For Mg3ZnS4 (Cmmm), the share of S replaced by Se giving a maximum zone-centre vibration frequency of 326.6 cm⁻¹, with a tolerance of 2.0 cm⁻¹, was searched for. The calculations were carried out at the PBEsol level using VASP. Runs are available at 0, 25, 50, 75 and 100 % only.

The first run, at 50 %, gave 335.9 cm⁻¹. With the value above the target and only one run available, a second point was required. At 75 %, 326.0 cm⁻¹ was obtained.

This lies within the tolerance, and the search is ended. By interpolation between the runs, exactly 326.6 cm⁻¹ would be reached at about 73.5 %.